Finding the strain along [100] under uniaxial stress for a set transverse strain in TiVGe4 (F222)

The search varies the strain along [100] under uniaxial stress until the transverse strain of TiVGe4 (F222) matches 0.278 % within 0.030 %, using PBE in CP2K. Only the settings -1.6, -0.8, +0.8 and +1.6 % are available for this search.

At -0.8 %, the first calculation gives 0.144 %. The current value is too low. It is known that a crystal that is stretched in one direction usually shrinks across it. This points the search to -1.6 %, and the run there gives 0.297 %. The value falls within the tolerance of the target, which ends the search.